Using VASP 6.6.1 and PBEsol, the elastic constant C13 of 10 crystals that contain chromium is calculated candidate by candidate until one reaches 43.98 GPa within 6.00 GPa. Here are the candidates together with their volume per atom, taken from earlier calculations.

```
candidate           volume per atom (Å³)
SrCrO4 (I4_1/amd)                 15.291
Cr2B (I4/mcm)                      9.117
NbCrC2 (P4/mmm)                    9.941
Ba2MnCrO6 (P4/mmm)                11.885
Cr4AlGa (P4/nmm)                  12.134
ZrCrN2 (P4/mmm)                   10.541
CaCrO4 (I4_1/amd)                 13.535
CrMo3N4 (P-6m2)                    9.344
TiCr2WC2 (P4mm)                   10.654
Cr2In (I4/mmm)                    14.096
```

To guide the choice, we use a trend from earlier results for crystals that contain chromium: those with a larger volume per atom mostly have a lower elastic constant C13.

1. A first calculation on ZrCrN2 returns 93.27 GPa.
2. To bring the result down, the search picks a crystal with a larger volume per atom: Cr4AlGa (12.134 Å³). It gives 139.32 GPa.
3. For Cr4AlGa, the outcome runs against the tendency, so volume per atom does not account for everything. The search goes on. To bring the value down, SrCrO4 is calculated (volume per atom 15.291 Å³, larger): 38.86 GPa.

Since this crystal meets the target, the search is complete after three runs.